The question was at which share of N replaced by P the electron affinity of BN (single layer) reached 3.5 eV, within 0.2 eV. I answered it with calculations using LDA in CP2K. I was limited to runs at 0, 25, 50, 75 and 100 %, so no intermediate settings were tried.

The first run, at 75 %, gave 4.1 eV. This was too high. With only one result I could not tell which way to move, so the second run was at 100 %, giving 4.6 eV. The last two runs, joined by a straight line, pointed to about 45 %. The closest setting I could use was 50 %, and it gave 3.5 eV. With that run inside the tolerance, the search was complete after three runs.